# Adjusting the strain along [010] under uniaxial stress to obtain a chosen uniaxial stress for WMo (Imma)

The question addressed by these EAM calculations in LAMMPS 22 Jul 2025 is at which strain along [010] under uniaxial stress the uniaxial stress of WMo (Imma) equals −3.985 GPa, within a tolerance of 0.900 GPa. Runs can be performed at -2.4, -1.2, +1.2 and +2.4 %, and at no settings in between.

At +1.2 %, the first calculation gives a value of 4.246 GPa.

At this point the result is too high. It is known that more stretching needs more tensile stress. This points the search toward −2.4 %, where the value is −8.588 GPa.

According to a straight line through the previous two runs, the target lies at about −1.1 %. At −1.2 %, the setting closest to this, the calculation gives −4.283 GPa.

That value is close enough to the target of −3.985 GPa, and no further runs are needed.